# Locating the strain along [100] under uniaxial stress at which V2WO6 (P4_2/mnm) attains a target transverse strain

For V2WO6 (P4_2/mnm), we seek the strain along [100] under uniaxial stress that yields a transverse strain of −0.6 % to within 0.1 %, by means of PBEsol calculations in the unnamed code. Runs are available exclusively at -1.5, -0.75, +0.75 and +1.5 %, and no intermediate settings were examined.

The search begins at +0.75 %, where the value is −0.3 %. The result to date is too high. It is established that a crystal that is stretched in one direction usually shrinks across it, so the search continues with +1.5 %, for which a value of −0.7 % is obtained.

Agreement with −0.6 % is thus achieved within the tolerance, concluding the search after two runs. Interpolation between runs places the exact target of −0.6 % at approximately +1.312 %.